The aim is to find the volume per atom at which Fe (fcc) has a pressure of −11 GPa, to within 2 GPa. The runs use revPBE in the unnamed code. We can only run the calculations at 9.599, 10.434, 10.852 and 11.686 Å³.

At 9.599 Å³, the first result is 27 GPa.

Our value is too high, and a smaller volume means a higher pressure. The search therefore moves to 10.852 Å³, where we get −10 GPa. That result is close enough to the target of −11 GPa, and we stop after two runs.